Among 12 crystals that contain magnesium, which reaches a product of resistivity and mean free path of 17.1 ×10⁻¹⁶ Ω m² to within 0.5 ×10⁻¹⁶ Ω m²? Unnamed-code calculations with r2SCAN, one candidate at a time, will tell.

For every candidate, the volume per atom is already available from previous calculations and is listed below.

```
candidate           volume per atom (Å³)
MgSc3O (Pm-3m)                      18.0
SrMg3 (Fm-3m)                       28.4
MgScAu2 (Heusler)                   18.4
MgAlSi (P4/nmm)                     17.8
MgAuSn (P6_3mc)                     22.3
La3MgO (Pm-3m)                      26.9
Sr3MgO (Pm-3m)                      29.9
MgAg (CsCl type)                    18.0
SrMg2InSn (I4mm)                    27.9
MgAg3 (Cu3Au type)                  17.5
LaMg2Ge2 (P-3m1)                    25.1
Y3Mg2In (P-3m1)                     27.0
```

Among crystals that contain magnesium, a larger volume per atom has mostly gone with a larger product of resistivity and mean free path in earlier results, and the search uses this. The calculation for LaMg2Ge2, the first candidate, yields 15.9 ×10⁻¹⁶ Ω m². Since that is too low, La3MgO, with a larger volume per atom of 26.9 Å³, is next. Result: 13.7 ×10⁻¹⁶ Ω m². The result for La3MgO moved away from the target, against the rule of thumb, so the volume per atom is not all that matters. Since that is too low, Sr3MgO, with a larger volume per atom of 29.9 Å³, is next. Result: 21.4 ×10⁻¹⁶ Ω m². A straight line through the last two results puts the target at a volume per atom of about 28.2 Å³. Nearest among the rest is SrMg3 (28.4 Å³), which gives 17.0 ×10⁻¹⁶ Ω m². This is the crystal that was looked for. Total: four runs.